Which of 13 crystals that contain cadmium has a maximum zone-centre phonon frequency without LO shift of 251.4 cm⁻¹, within 8.0 cm⁻¹? The maximum zone-centre phonon frequency without LO shift is calculated with PBE+D3 in CP2K, one candidate at a time. Each candidate is listed with its known mean atomic mass:

| candidate | mean atomic mass (u) |
|---|---|
| CdHgTeSe (R3m) | 129.9 |
| Cd3Te2Se (P3m1) | 111.9 |
| CdS (wurtzite) | 72.2 |
| Cd3Bi2S2Cl8 (C2/m) | 73.5 |
| Cd4Hg2Se5S (P3m1) | 106.5 |
| CdSe (zinc blende) | 95.7 |
| Li3Cd (Fm-3m) | 33.3 |
| CdZnS2 (P3m1) | 60.5 |
| CdHgI4 (P-4m2) | 136.8 |
| Cd3TeSeS (P3m1) | 96.0 |
| Cd2TeSe (P3m1) | 107.8 |
| CdSnN2 (P-4m2) | 64.8 |
| Cd5Hg2TeS6 (R3m) | 91.7 |

The choice is guided by earlier results for crystals that contain cadmium: a higher mean atomic mass usually comes with a lower maximum zone-centre phonon frequency without LO shift.

Starting with CdS gives a maximum zone-centre phonon frequency without LO shift of 291.4 cm⁻¹.

Too high. Next is a crystal with a higher mean atomic mass: Cd5Hg2TeS6, at 91.7 u. It gives 292.2 cm⁻¹.

Against the rule of thumb, Cd5Hg2TeS6 moved the result away from the target. The mean atomic mass does not decide alone. Since we are above the target, we move to a higher mean atomic mass. Cd4Hg2Se5S, at 106.5 u, gives 255.1 cm⁻¹.

This meets the target within the tolerance, so the search ends here with this crystal.